For ScIn3O6 (R3), the task is to find the share of In replaced by Ga at which the formation energy comes to -2.42 eV/atom, give or take 0.01 eV/atom. The runs were done with LDA in Quantum ESPRESSO. Since the calculations can only be done at 0, 33.3, 66.7 and 100 %, the question really comes down to which of these settings gets closest.

The first run, at 66.7 %, gives -2.53 eV/atom. That lies below the target, and from one run there is no way to know the right direction. So I checked 0 %, and it gives -2.40 eV/atom. With the target somewhere between 0 % and 66.7 %, the obvious next setting is 33.3 %. The result is -2.45 eV/atom. Neither 0 % nor 33.3 % gives a value within the tolerance, although the target of -2.42 eV/atom lies between their results and they are adjacent settings. The closest is 0 %, with -2.40 eV/atom. A linear estimate places the target at about 13 %.